# Sn (I4_1/amd): setting the lattice parameter c with the share of Sn replaced by Al

We want to find the share of Sn replaced by Al at which Sn (I4_1/amd) has a lattice parameter c of 3.260 Å, give or take 0.003 Å. To find it, we run PBE calculations in CP2K. The available settings are limited to 0, 3.12, 6.25 and 12.5 %.

Our first try is at 6.25 %, which gives 3.236 Å. That is too low, and a single run doesn't tell us which way to go, so a second run is made at 3.12 %. It gives 3.243 Å.

We are heading in the right direction, just not far enough yet. At 0 % the result is 3.260 Å. That is within the tolerance, so the search ends here.